# Solution: a crystal among single layers with a set electron affinity

Among 11 single layers, we look for one with an electron affinity within 0.1 eV of 5.6 eV. Calculations with LDA in VASP 6.6.1 are run for one candidate at a time. Before these calculations, the structures had been relaxed with PBE+D3(BJ).

From earlier calculations we know the band gap of each candidate. These values are collected below.

```
candidate  band gap (eV)
GaS                 2.41
WMoS4               1.79
Hf3Se2S4            0.69
GeSn2Se6            0.36
Pt2SnSe6            0.93
GaSe                1.87
GaTe                1.43
PbO                 2.59
CdBiClO2            3.06
PtSe2               1.27
NaNbCl6             2.19
```

In single layers, as earlier results show, the electron affinity is mostly smaller where the band gap is larger. This points to which candidate to take.

Our first choice is GaS, and its electron affinity is 4.1 eV.

Too low. A smaller band gap should help, so the next candidate is PtSe2, with a band gap of 1.27 eV. It gives 4.6 eV.

This is too low, so the next candidate should have a smaller band gap: GeSn2Se6, with 0.36 eV. It gives 5.7 eV.

The search is therefore complete after three runs, and this crystal is the answer.